This search runs through 13 crystals that contain hafnium one by one. It stops at a formation energy of -1.529 eV/atom, within 0.060 eV/atom. All calculations use PET-OMat-S in UPET. The table lists the mean nearest-neighbour distance for each candidate. The values come from earlier calculations.

```
candidate   structure  mean nearest-neighbour distance (Å)
HfTi3C3N          R3m                                 2.18
HfTiSi2        Pmc2_1                                 2.54
HfTa3CN3         Amm2                                 2.20
ZrHf5N8           I-4                                 2.06
HfCrWN3          P3m1                                 2.14
ZrHfTi2N4        Cmmm                                 2.21
HfNbC2           R-3m                                 2.28
Zr3HfC4          C2/m                                 2.34
BaHfSb2        I4/mmm                                 3.16
Zr3HfN4         P-3m1                                 2.29
HfCo4Mo         F-43m                                 2.52
HfMo2Si2       I4/mmm                                 2.51
ZrHfNi2Si4         Pm                                 2.46
```

Earlier results cover crystals that contain hafnium. In these, the formation energy is mostly higher where the mean nearest-neighbour distance is larger. The search uses this as a guide.

1. Candidate one is HfNbC2. Result: -0.792 eV/atom.
2. That is too high. The next candidate has a smaller mean nearest-neighbour distance: HfCrWN3, at 2.14 Å. It gives -0.705 eV/atom.
3. The result for HfCrWN3 moved away from the target. This goes against the rule of thumb. The mean nearest-neighbour distance alone does not decide the outcome. We are above the target and go to a smaller mean nearest-neighbour distance: the calculation for ZrHf5N8, with a mean nearest-neighbour distance of 2.06 Å, yields -1.548 eV/atom.

This is the crystal sought. The search ends.